We seek, among 11 crystals that contain ruthenium, one with a density of states near the Fermi level of 0.59 states/eV per atom (tolerance 0.04 states/eV per atom). Candidates are calculated one by one with PW91 in FLEUR. All structures were first relaxed using PBE.

For every candidate the mean atomic mass is known in advance:

| candidate | structure | mean atomic mass (u) |
|---|---|---|
| Co3Rh2Ru | P3m1 | 80.6 |
| NiCuIrRu | Pmm2 | 103.9 |
| Ru4SiGe | P-6m2 | 84.2 |
| ScRu | CsCl type | 73.0 |
| Co2NiRu3 | P-3m1 | 80.0 |
| Al4CoAgRu2 | R-3m | 59.6 |
| RuWO4 | Cmmm | 58.2 |
| Al4NiAgRu2 | R-3m | 59.6 |
| Al4AgPtRu2 | R-3m | 76.6 |
| Mn3Ru3Ge2 | Amm2 | 76.7 |
| Ni2Ru3 | Immm | 84.1 |

Earlier results for crystals that contain ruthenium show that those with a higher mean atomic mass mostly have a higher density of states near the Fermi level. This guides the choice.

We begin with Co2NiRu3, which gives 1.36 states/eV per atom. Since the value exceeds the target, we choose a lower mean atomic mass: RuWO4 (58.2 u), which gives 0.47 states/eV per atom. Since the value falls short of the target, we choose a higher mean atomic mass: Al4CoAgRu2 (59.6 u), which gives 0.42 states/eV per atom. Contrary to the rule of thumb, Al4CoAgRu2 took the result further from the target. The mean atomic mass alone does not decide the matter, and we go on. Since the value falls short of the target, we choose a higher mean atomic mass: Al4AgPtRu2 (76.6 u), which gives 0.59 states/eV per atom. This crystal therefore meets the requirement, which ends the search.